**Crystals that contain scandium: search by formation energy**

Problem: which of 12 crystals that contain scandium has a formation energy of -0.738 eV/atom within 0.100 eV/atom? The formation energy is calculated one candidate at a time with r2SCAN+D3(BJ) in the unnamed plane-wave code. The table lists the volume per atom of each candidate as obtained in earlier calculations.

| candidate | volume per atom (Å³) |
|---|---|
| ScInTe3 (P3m1) | 34.65 |
| Sc3Zn2GaO8 (R-3m) | 11.38 |
| Sc2ZnO4 (spinel) | 11.75 |
| LaScO3 (Pnma) | 13.20 |
| Sc6In2O (Fm-3m) | 19.70 |
| ScAgO2 (R-3m) | 13.62 |
| ScGaAu2S4 (P-3m1) | 20.98 |
| Sc2S3 (C2/m) | 20.98 |
| Y3Sc4N7 (C2/m) | 12.68 |
| Sc2Zr2O7 (Fd-3m) | 11.96 |
| Sc4C3N (Pm-3m) | 12.28 |
| ScNbS4 (I-4) | 26.99 |

Rule from earlier results, limited to crystals that contain scandium: a larger volume per atom mostly goes with a higher formation energy. This rule guides the choice.

1. Calculation begins with Sc2ZnO4, which gives -3.225 eV/atom.
2. Too low. Next: ScNbS4, with a larger volume per atom (26.99 Å³). Result: -1.326 eV/atom.
3. Since the value lies below the target, ScInTe3 is chosen for its larger volume per atom of 34.65 Å³. It yields -0.721 eV/atom.

This crystal is the one sought, and the search ends after three runs.